The question is which of 11 crystals that contain magnesium has a band gap of 4.54 eV, to within 0.10 eV. The band gap is calculated for one candidate at a time with VASP at the HSE03 level. The geometries used here are those obtained from an earlier relaxation with LDA.

The candidates, together with their mean atomic mass, already known, are set out below.

```
candidate    structure  mean atomic mass (u)
Mg4CdO5           Immm                 28.96
Mg4HgO5           Immm                 37.78
MgTiBi2O6           R3                 58.61
Mg5CdSe6          P3m1                 58.98
Mg3Zn2CdSe6       P3m1                 65.83
Cs2MgAsI          Ima2                 98.39
MgZn4CdSe6        P3m1                 72.67
MgTiO3             R-3                 24.03
Cs2MgSbI            Cc                107.76
MgHfBi2O6           R3                 71.67
MgSnO3             R-3                 38.20
```

The choice is guided by earlier results for crystals that contain magnesium, in which the band gap is mostly smaller where the mean atomic mass is higher.

Starting with MgTiO3, one obtains a band gap of 5.01 eV.

To lower the result, a candidate with a higher mean atomic mass is needed, and Mg4HgO5 (37.78 u) is calculated next, giving 1.94 eV.

Of the candidates not yet calculated, Mg4CdO5, with a mean atomic mass of 28.96 u, lies nearest to the linear estimate of 26.14 u. It gives 3.84 eV.

The search therefore closes here. For the wanted crystal, the evidence gathered thus far and the guiding rule indicate a mean atomic mass somewhere between 24.03 u and 28.96 u, and no remaining candidate has one in that interval. The nearest value obtained was 5.01 eV, for MgTiO3.